This section determines, by r2SCAN calculations in VASP, the strain along [100] under uniaxial stress for which the Fermi velocity of ScNb3 (P2/m) is 3.17 ×10⁵ m/s, within 0.01 ×10⁵ m/s. Structural relaxation preceded these calculations and was performed with PBEsol. Results may be obtained at -3, -2, -1 and 0 %, but not at intermediate or other settings.

The first run, at 0 %, gives 3.15 ×10⁵ m/s. The value from the first run was too low, and that run already used an extreme setting. So the search can only go one way. -2 % comes next and gives 3.22 ×10⁵ m/s. A straight line through the last two runs reaches the target at about -0.6 %. The nearest available setting, -1 %, gives 3.17 ×10⁵ m/s. As this is within the tolerance of the target value, no further runs were made. The search required three runs.